Effect of thickness of a film with (110) faces on the mean nearest-neighbour distance of ZnTe (zinc blende)

At which thickness of a film with (110) faces does the mean nearest-neighbour distance of ZnTe (zinc blende) reach 2.599 Å, within 0.001 Å? Calculations with MACE-MPA-0+D3(BJ) in MACE 0.3.16 answer this. The data set covers 4.4, 8.7, 13.1 and 17.5 Å and no other settings.

Run 1 is at 8.7 Å. The result is 2.615 Å. The result is above the target. A second run at 13.1 Å shows the direction. It gives 2.620 Å. Going the other way, the next run is at 4.4 Å. It gives 2.599 Å. That is within the tolerance. In total the search took three runs.